# Finding the share of Se replaced by Te at which SnSe2 (CdI2 type) reaches a target lattice parameter a

We look for the share of Se replaced by Te that brings the lattice parameter a of SnSe2 (CdI2 type) to 4.018 Å (tolerance 0.030 Å), using rVV10 in VASP. Runs are possible only at 0, 16.7, 50, 83.3 and 100 %.

Starting at 50 %, the calculation returns 4.248 Å.
The value lies above the target, and a single point gives no direction. We therefore try 83.3 % and get 4.399 Å.
Moving this way takes us away from the target. At 0 %, on the opposite side, we get 3.941 Å.
The last two runs, joined by a straight line, point to about 14 %. The next run, at 16.7 %, the nearest available setting, gives 4.010 Å.
That is within the tolerance. The search ends after four runs.

This table collects the runs described above and keeps their original order.

```
share replaced (%)	a (Å)
50	4.248
83.3	4.399
0	3.941
16.7	4.010
```